At which biaxial strain in the (001) plane does the density of Pb2ClOF (Cmme) come to 7.22 g/cm³, within 0.01 g/cm³? This is answered with PBE in Quantum ESPRESSO. Values can be obtained at 0, +0.8, +1.6 and +2.4 %, but not in between.

A first run is made at 0 %. The result is 7.31 g/cm³.

The next run uses +0.8 % and gives 7.22 g/cm³. This choice follows from the last result, which was too high, and from the fact that stretching a crystal usually lowers its density. That is within the tolerance, so no further run is needed.